The task is to find, among 13 crystals that contain barium, a crystal with an effective hole mass of 2.5 mₑ, within 0.1 mₑ. Each candidate is calculated in turn with r2SCAN in GPAW. From earlier calculations we already know the band gap of each candidate:

| candidate | structure | band gap (eV) |
|---|---|---|
| BaSr2Hf3O9 | P-3m1 | 4.3 |
| Ba2ZnTeO6 | Fm-3m | 1.6 |
| BaGe2O5 | P-1 | 2.9 |
| Ba2YInSe5 | Cmc2_1 | 1.6 |
| Ba3SrTa2O9 | P6_3/mmc | 4.4 |
| BaS | rock salt | 2.5 |
| BaTiO3 | I4/m | 2.9 |
| Ba2ZrHfO6 | Fm-3m | 3.9 |
| Ba3HfTi2O9 | P-3m1 | 2.6 |
| BaZrTiSnO6 | P4mm | 1.5 |
| Ba3TiSn2O9 | P4/mmm | 2.2 |
| BaSrCd4As4 | P-3m1 | 0.6 |
| Ba3ZrTi2O9 | Cmm2 | 2.6 |

Among crystals that contain barium, a larger band gap has mostly gone with a larger effective hole mass in earlier results, which helps us decide what to try.

1. Our first calculation is for Ba3HfTi2O9, and it gives an effective hole mass of 1.2 mₑ.
2. The value falls short, so we look for a larger band gap. Ba3SrTa2O9 has 4.4 eV and gives 2.5 mₑ.

The search stops at Ba3SrTa2O9, which gives 2.5 mₑ and so meets the target. It took two runs.